### Screening crystals of two elements for a target maximum zone-centre phonon frequency without LO shift

To find a maximum zone-centre phonon frequency without LO shift of 435.0 cm⁻¹, within 10.0 cm⁻¹, among 8 crystals of two elements, we calculate the maximum zone-centre phonon frequency without LO shift of single candidates in turn, with PBE+U in VASP. The volume per atom of each candidate is known from earlier calculations and is listed below.

| candidate | structure | volume per atom (Å³) |
|---|---|---|
| CaF2 | rutile | 16.3 |
| LuS | rock salt | 19.4 |
| LaS | rock salt | 25.4 |
| CdF2 | rutile | 16.1 |
| ZnF2 | rutile | 11.6 |
| GdS | rock salt | 22.0 |
| MgF2 | rutile | 11.3 |
| ZrS | rock salt | 17.9 |

To choose the next candidate, we use a trend seen in earlier results for crystals of two elements: where the volume per atom is larger, the maximum zone-centre phonon frequency without LO shift is mostly lower. Our first candidate, ZrS, has a maximum zone-centre phonon frequency without LO shift of 236.9 cm⁻¹. The value lies below the target. Moving to a smaller volume per atom, we calculate MgF2, whose volume per atom is 11.3 Å³, and get 493.4 cm⁻¹. A linear estimate from the last two results points to a volume per atom of about 12.8 Å³. Of those left, ZnF2 is nearest at 11.6 Å³. It gives 493.0 cm⁻¹. Since we are above the target, we choose a crystal with a larger volume per atom. CdF2, at 16.1 Å³, gives 430.9 cm⁻¹. This is the crystal we were looking for, and the search ends here after four runs.